Tuning the band gap of K3AuO (Pm-3m) by pressure

For K3AuO (Pm-3m), at which pressure does the band gap come to 0.72 eV within 0.01 eV? This is settled by r2SCAN calculations in VASP. We can run at 0, 1.5, 3 and 4.5 GPa and at no other settings.

A first calculation at 1.5 GPa comes out at 0.65 eV.

The value is below the target. With only one point the direction is unknown, so we try 0 GPa, which gives 0.71 eV. This is within tolerance, so the answer is 0 GPa, giving 0.71 eV against a target of 0.72 eV. In all, two runs were needed.